# Screening crystals of the NiAs type for a given Fermi velocity

The search covers 14 crystals of the NiAs type, with the goal of a Fermi velocity of 2.465 ×10⁵ m/s to within 0.100 ×10⁵ m/s. Candidates are calculated one by one with PBE as implemented in CP2K 2026.2. Before these calculations, the structures had been relaxed with PBEsol.

Each candidate's mean atomic mass is known beforehand and appears in the following table.

| candidate | mean atomic mass (u) |
|---|---|
| VP | 41.0 |
| NiAg | 83.3 |
| MnSe | 67.0 |
| PtPb | 201.1 |
| CrSb | 86.9 |
| CoAg | 83.4 |
| TiTe | 87.7 |
| VAs | 62.9 |
| PdTe | 117.0 |
| NbN | 53.5 |
| CoSe | 69.0 |
| CoPt | 127.0 |
| NiS | 45.4 |
| CrSe | 65.5 |

Among crystals of the NiAs type, a higher mean atomic mass has mostly gone with a higher Fermi velocity in earlier results, and the search makes use of this.

Starting with CoAg, the search obtains a Fermi velocity of 3.821 ×10⁵ m/s.

The result lies above the target, so the search turns to NbN, whose mean atomic mass of 53.5 u is lower. Its calculated value is 4.831 ×10⁵ m/s.

The value for NbN runs against the expected trend and lies further from the target. Other factors besides the mean atomic mass play a part, and the search continues. Since the result is above the target, a crystal with a lower mean atomic mass is chosen next. This is VP, whose mean atomic mass is 41.0 u, and its result is 2.393 ×10⁵ m/s.

That result is within the tolerance, so this is the crystal that was sought.